### Searching crystals of space group R-3 for a target minimum direct gap

We want a crystal with a minimum direct gap of 2.8 eV, give or take 0.1 eV, from a set of 14 crystals of space group R-3. Each candidate gets its own SCAN calculation in VASP. The crystal structures were relaxed beforehand with PBEsol. For guidance, here is the known mean atomic mass of each candidate.

```
candidate  mean atomic mass (u)
ZrMnO3                       39
InAgGe2O6                    46
MgGeS3                       39
Li8SnO6                      18
MgGeO3                       29
La4Zr3O12                    54
Ba2TaBiO6                    76
YScO3                        36
MgSnO3                       38
CaMgC2O6                     18
BaTiB2O6                     30
TiMnO3                       30
TlAgGe2O6                    55
TiCdB2O6                     28
```

Earlier results for crystals of space group R-3 show that those with a higher mean atomic mass mostly have a smaller minimum direct gap. We use this to choose the next candidate.

The search opens with TlAgGe2O6, whose minimum direct gap is 0.7 eV. Since the result is too low, we turn to YScO3, which has a lower mean atomic mass (36 u). It gives 5.0 eV. The linear estimate is a mean atomic mass of about 46 u. InAgGe2O6, whose mean atomic mass is 46 u, comes nearest and gives 1.4 eV. The last result sits below the target. Next comes MgSnO3, with its lower mean atomic mass of 38 u, and it gives 3.5 eV. The last result sits above the target. Next comes ZrMnO3, with its higher mean atomic mass of 39 u, and it gives 2.8 eV. This is the crystal we were looking for, so the search stops here.